Calculations with LDA in VASP are used, one candidate at a time, to find which of 8 crystals of space group I4/mcm that contain oxygen reaches a lattice parameter a of 5.20 Å, allowing 0.01 Å.

The candidates are listed below together with their known mean atomic mass.

| candidate | mean atomic mass (u) |
|---|---|
| SrRuO3 | 47.34 |
| SrTiO3 | 36.70 |
| PbTiO3 | 60.61 |
| SrHfO3 | 62.82 |
| MgTiO3 | 24.03 |
| CaTiO3 | 27.19 |
| EuTiO3 | 49.56 |
| SrSnO3 | 50.87 |

The choice is guided by earlier results for crystals of space group I4/mcm that contain oxygen, in which the mean atomic mass and the lattice parameter a mostly rise together. The calculation for EuTiO3, the first candidate, yields a lattice parameter a of 5.37 Å. That is too high, so a crystal with a lower mean atomic mass is chosen next: SrTiO3, whose mean atomic mass is 36.70 u. It gives 5.44 Å. The result for SrTiO3 moved away from the target, against the rule of thumb, so the mean atomic mass is clearly not all that counts. The search continues nonetheless. To bring the result down, a crystal with a lower mean atomic mass is needed, and MgTiO3, with a mean atomic mass of 24.03 u, gives 5.20 Å. The value is close enough to the target of 5.20 Å, so the search ends with this crystal.